Among 11 crystals that contain arsenic, the one with a minimum direct gap of 0.983 eV, within 0.060 eV, is sought. The minimum direct gap is calculated for one candidate at a time with LDA in GPAW. Prior to these calculations, all structures had been relaxed with PBEsol. The mean atomic mass of each candidate is already known and is listed in the following table.

<table>
<tr><th>candidate</th><th>structure</th><th>mean atomic mass (u)</th></tr>
<tr><td>GaAlAs2</td><td>Pmn2_1</td><td>61.6</td></tr>
<tr><td>Al5InAs4P2</td><td>Pmm2</td><td>50.9</td></tr>
<tr><td>Al3InAs4</td><td>Amm2</td><td>61.9</td></tr>
<tr><td>PbAs2O6</td><td>P-31m</td><td>50.3</td></tr>
<tr><td>AlGa2AsP2</td><td>I-4m2</td><td>50.5</td></tr>
<tr><td>AgAsF4</td><td>Pmn2_1</td><td>43.1</td></tr>
<tr><td>Al2GaAs2P</td><td>P3m1</td><td>50.8</td></tr>
<tr><td>GaAlAs2</td><td>F-43m</td><td>61.6</td></tr>
<tr><td>AlGa2As2P</td><td>Imm2</td><td>57.9</td></tr>
<tr><td>Y2AlGaAs4</td><td>Cm</td><td>71.8</td></tr>
<tr><td>RuAs2</td><td>Pnnm</td><td>83.6</td></tr>
</table>

In earlier results for crystals that contain arsenic, the mean atomic mass and the minimum direct gap mostly change in opposite directions. This relation, limited to crystals that contain arsenic, served as a guide in the search.

Starting with AlGa2As2P, a value of 1.173 eV is obtained. As the value exceeds the target, a candidate with a higher mean atomic mass is chosen, namely GaAlAs2 (Pmn2_1) (61.6 u), which yields 1.008 eV. As this value lies within the tolerance of the target, the search among the crystals was concluded with this candidate.